## Finding the biaxial strain in the (100) plane at which ReW (Cmmm) has the wanted minimum optical phonon frequency

For ReW (Cmmm), the task is to tune the biaxial strain in the (100) plane until the minimum optical phonon frequency is 53.8 cm⁻¹, within 0.6 cm⁻¹. Each setting is calculated with SevenNet-l3i5 in SevenNet 0.13.0. The calculations can be done at -2, -1, 0, +1 and +2 % and at no other settings.

At 0 %, the starting point, the result is 58.0 cm⁻¹. The value is above the target. With only one point we cannot yet see the direction, so the next run was at +2 %, giving 47.9 cm⁻¹. A linear estimate from the two most recent runs gives about +0.8 %. The nearest available setting is +1 %, which yields 54.2 cm⁻¹. This lies close enough to the target value of 53.8 cm⁻¹, so no further runs are needed.